Which biaxial strain in the (110) plane gives Na2Se (antifluorite) the band gap we want

What biaxial strain in the (110) plane puts the band gap of Na2Se (antifluorite) at 2.52 eV? Within 0.01 eV is good enough. We try settings one by one with r2SCAN in GPAW. Structures first, then these numbers. The structures were relaxed with PBEsol. Runs are possible at -2, -1, 0, +1 and +2 %. That's the full list.

Let's begin at -1 %. We get 2.68 eV. That's too high. One run doesn't tell us which way to go. So we try +1 % next. It gives 2.59 eV. Put a straight line through those two points. The target sits at roughly +2.6 %. We run +2 %, the nearest setting, and get 2.52 eV. That is within the tolerance. We stop here.

Here are all the runs, in the order we made them.

| strain (%) | band gap (eV) |
|---|---|
| -1 | 2.68 |
| 1 | 2.59 |
| 2 | 2.52 |